# Picking one of the crystals of space group R3m by its volume per atom

Which of 8 crystals of space group R3m has a volume per atom of 34.04 Å³, within 0.80 Å³? The volume per atom is calculated with PBE in VASP, one candidate at a time.

Below, the candidates are listed with their known mean atomic masses.

```
candidate,mean atomic mass (u)
Zr2GaNi8Ag,69
Mg2Cd2Te3Se,92
CdRuSbP,92
SrSnO2,60
ZrGe2N4,42
LiBSe2,44
TiTaC2,63
GeSnPb2,151
```

To choose among the candidates, we use what earlier results show for crystals of space group R3m: a higher mean atomic mass mostly comes with a larger volume per atom.

1. For GeSnPb2, the first candidate, the result is 36.63 Å³.
2. Since the value lies above the target, we take Mg2Cd2Te3Se, whose mean atomic mass is lower at 92 u. Its result is 33.58 Å³.

So this crystal meets the target 34.04 Å³, and no further candidates need to be checked.